Which of 12 films that contain oxygen has an ionisation energy of 6.084 eV, within 0.200 eV? Candidates are calculated one at a time with r2SCAN using VASP. Previously calculated values of the band gap are shown below. Each row is one candidate.

| candidate | crystal structure | film | band gap (eV) |
|---|---|---|---|
| AlInO3(11-20) | R3c | 7.7 Å | 2.33 |
| LaTi2TaO8(100) | I-4m2 | 10.6 Å | 3.13 |
| CsClO3(11-20) | R3m | 6.3 Å | 6.03 |
| ZrO2(010) | P2_1/c | 10.4 Å | 2.48 |
| Na2Be2O3(001) | P2_1/c | 12.3 Å | 3.67 |
| YScO3(010) | P2_1/m | 5.6 Å | 3.53 |
| K2O(110) | antifluorite | 4.5 Å | 1.21 |
| Ca4Bi2O(100) | I4/mmm | 4.7 Å | 0.87 |
| SrHfO3(001) | Pnma | 11.5 Å | 4.24 |
| CO2(100) | P4_12_12 | 6.0 Å | 5.31 |
| ScAlO3(11-20) | R3c | 10.1 Å | 4.43 |
| NaIO4(001) | I4_1/a | 5.9 Å | 3.13 |

For films that contain oxygen, earlier data link band gap and ionisation energy. A larger band gap mostly comes with a higher ionisation energy. The search follows this link.

The first candidate is YScO3(010). Its ionisation energy comes out as 4.688 eV.

The value is too low. The next crystal, ScAlO3(11-20), has a larger band gap of 4.43 eV. The result is 6.921 eV.

The last two results, joined by a straight line, suggest a band gap of about 4.09 eV. SrHfO3(001) is nearest among those left, at 4.24 eV. It gives 5.994 eV.

The search ends with SrHfO3(001), at 5.994 eV. It took three runs.